The transverse strain of Be2CdHgS4 (P3m1) depends on the strain along [0001] under uniaxial stress, and PBEsol runs in SIESTA are used to find where it reaches 0.35 %, within 0.06 %. Runs are available only at the following settings: -1.5, -0.75, +0.75 and +1.5 %.

The search starts at +1.5 %, where the result is -0.59 %.

+0.75 % is chosen next because the value is too low and a crystal that is stretched in one direction usually shrinks across it. The calculation returns -0.30 %.

A straight line through the last two runs reaches the target at about -0.93 %. The nearest available setting is -0.75 %, which gives 0.32 %.

That lies within the tolerance, which ends the search.